The search concerns 11 crystals with the fluorite structure. The aim is to find one with an elastic constant C12 of 91 GPa ± 4 GPa, calculating the candidates one at a time with LDA in VASP. For each candidate, the mean nearest-neighbour distance is already available from previous calculations.

| candidate | mean nearest-neighbour distance (Å) |
|---|---|
| PtSn2 | 2.7802 |
| HfO2 | 2.1585 |
| AuSb2 | 2.9163 |
| RhSn2 | 2.7185 |
| CaCl2 | 2.8265 |
| CeO2 | 2.3222 |
| ZrO2 | 2.1792 |
| AgSn2 | 2.8652 |
| VO2 | 2.0159 |
| LaH2 | 2.4071 |
| SrCl2 | 2.9499 |

Previous results for crystals with the fluorite structure relate the two properties. Those with a larger mean nearest-neighbour distance mostly have a lower elastic constant C12, and this directs the choice. Starting with VO2, the result is 143 GPa. The value lies above the target. Next comes CeO2, which has a larger mean nearest-neighbour distance, namely 2.3222 Å, and gives 122 GPa. A linear estimate places the target at a mean nearest-neighbour distance of about 2.7744 Å. Among those not yet calculated, PtSn2 comes closest with 2.7802 Å. It yields 91 GPa. This crystal is the one sought, and the search ends.